Using PBEsol in VASP 6.6.1, we look through 13 crystals that contain bismuth one by one for a density of 7.6 g/cm³, within 0.3 g/cm³.

The mean atomic mass of all candidates is already available, as shown in the following table.

```
candidate           mean atomic mass (u)
Al6InTlB2BiN9 (P1)                    42
Pt3Bi (Cu3Au type)                   199
BiTe (P6_3/mmc)                      168
Sr2BiSb2 (Immm)                      126
GaPtBi (Pnma)                        158
LiBi (P4/mmm)                        108
Pd2BiSb (P-6m2)                      136
LaBi (rock salt)                     174
Bi2Te2Se (R-3m)                      150
IrBi (zinc blende)                   201
InBi (P4/nmm)                        162
In3Bi (ReO3 type)                    138
LuBi (rock salt)                     192
```

Previous results for crystals that contain bismuth point to a trend: a higher mean atomic mass mostly comes with a higher density. The search follows this trend.

1. The search begins with Pt3Bi, giving 18.9 g/cm³.
2. Too high, then, so we look for a lower mean atomic mass and pick Al6InTlB2BiN9 (42 u). The result is 5.9 g/cm³.
3. This is below the target, so we move to a crystal with a higher mean atomic mass, namely LiBi (108 u), which gives 7.7 g/cm³.

This is the crystal we were looking for, so the search ends here.